The question addressed here is which thickness of a film with (001) faces gives LuNi4As2 (P4_2/mnm) a mean nearest-neighbour distance of 2.3429 Å, to within 0.0020 Å. Runs are carried out with PBEsol in VASP 6.6.1. The available runs are restricted to 3.7, 5.6, 7.4 and 9.3 Å.

At 5.6 Å, the starting point, the result is 2.3745 Å. This is above the target, and a single run does not show which way to move, so a second run is made at 7.4 Å. It gives 2.3846 Å. The change was in the wrong direction. A run on the opposite side, at 3.7 Å, gives 2.3424 Å. This is within tolerance of the target, so the search ends here.

For reference, the runs are summarised below in the sequence in which they were made.

```
thickness (Å)  mean nearest-neighbour distance (Å)
5.6                                         2.3745
7.4                                         2.3846
3.7                                         2.3424
```